For K3LiO2 (Pn-3m), the pressure is varied until the band gap comes to 2.80 eV within 0.04 eV. Runs use VASP with r2SCAN. Calculations can be run at 0, 4, 8, 12 and 16 GPa and at no other settings.

At 0 GPa, the first calculation gives 2.06 eV.
The first run was made at an end of the range, and its value falls short of the target. This leaves settings on one side only, and 4 GPa, run next, gives 2.31 eV.
A straight line through the last two runs reaches the target at about 11.8 GPa. The nearest available setting, 12 GPa, gives 2.66 eV.
Drawing a straight line through the last two runs puts the target at about 15.2 GPa. The run at 16 GPa, nearest to it, gives 2.79 eV.
This meets the target 2.80 eV within the tolerance. The search ends here, after four runs.

The complete list of runs, in chronological order, is as follows.

| pressure (GPa) | band gap (eV) |
|---|---|
| 0 | 2.06 |
| 4 | 2.31 |
| 12 | 2.66 |
| 16 | 2.79 |